This search finds the pressure that brings the lattice parameter a of AlIn (R-3m) to 3.123 Å, with a tolerance of 0.005 Å. All runs were done with PBEsol in GPAW 26.7.0. For this question, the choice is limited to 0, 2, 4 and 8 GPa, since those are the only settings at which runs are possible.

Starting at 0 GPa, we obtain 3.156 Å. At this point the result is too high. It is known that pressure usually shortens the lattice parameters. Following that, the next run uses 2 GPa, and the value there is 3.123 Å. Done after two runs: the setting 2 GPa gives 3.123 Å, within tolerance.